We search 12 crystals that contain tungsten for a density of states near the Fermi level of 0.317 states/eV per atom, within 0.030 states/eV per atom, with one PBEsol calculation in CP2K per candidate. The structures had been relaxed with PBE before these calculations.

The known mean atomic mass of the candidates is as follows:

\begin{tabular}{lrr}
\hline
candidate & structure & mean atomic mass (u) \\
\hline
NbAl5CuW & P4/mmm & 59.4 \\
WMoC2 & P-3m1 & 76.0 \\
Au7W & Im-3m & 195.3 \\
TiWO4 & Cmmm & 49.3 \\
ZrRu2W & P4/mmm & 119.3 \\
Ti2V2WC5 & R3m & 44.2 \\
WS3 & ReO3 type & 70.0 \\
Al5CuWMo & P4/mmm & 59.8 \\
Ta3VWC5 & R3m & 83.8 \\
HfWN2 & P4/mmm & 97.6 \\
TaW & Cmmm & 182.4 \\
Nb2WMo & Pmm2 & 116.4 \\
\hline
\end{tabular}

For crystals that contain tungsten, earlier results indicate that the density of states near the Fermi level is mostly higher where the mean atomic mass is higher. This guides the choice.

The first candidate, Au7W, gives 1.224 states/eV per atom. A lower mean atomic mass should lower the result, so Ti2V2WC5 (44.2 u) is calculated next, giving 0.338 states/eV per atom. This result is within tolerance of the target, so this is the crystal sought.